### Finding the biaxial strain in the (001) plane that gives RbH (rock salt) a chosen density

I tried to determine the biaxial strain in the (001) plane at which RbH (rock salt) reaches a density of 2.63 g/cm³, allowing a deviation of 0.01 g/cm³. All runs were done with vdW-DF-cx in SIESTA. I could only run the calculations at -0.75, 0, +0.75 and +1.5 %.

I began with a run at 0 %, which gave 2.66 g/cm³. Because stretching a crystal usually lowers its density, and my value was too high, I tried +0.75 % next and obtained 2.63 g/cm³. Because this result is within the tolerance of the target, I did not need any further runs.